Identifying a crystal with a specified minimum optical phonon frequency among crystals of space group P3m1

We looked for a minimum optical phonon frequency of 140 cm⁻¹, within 3 cm⁻¹, among 10 crystals of space group P3m1. One candidate at a time was calculated with PBEsol in SIESTA 5.4.2.

The mean atomic mass of each candidate is already known and is listed below.

| candidate | mean atomic mass (u) |
|---|---|
| GaInN2 | 53.14 |
| GaIn2As2N | 77.20 |
| Al2PN | 24.74 |
| MgCdHgTe3 | 120.02 |
| Al2SbAs | 62.66 |
| Al3BiSbP | 73.78 |
| TiAlAg | 60.91 |
| CaZn2SbAs | 73.50 |
| Zn3CdTeS3 | 66.54 |
| MgSnPbS3 | 74.40 |

In earlier results for crystals of space group P3m1, crystals whose mean atomic mass is higher mostly have a lower minimum optical phonon frequency. We rely on this trend when selecting candidates. Al2SbAs was calculated first and gave a minimum optical phonon frequency of 55 cm⁻¹. Since the value was below the target, we chose a crystal with a lower mean atomic mass. The choice was GaInN2, at 53.14 u, which gave 99 cm⁻¹. The value was too low. The next candidate, Al2PN, has a lower mean atomic mass of 24.74 u, and it gave 139 cm⁻¹. It is therefore the crystal that was looked for. The search required three runs.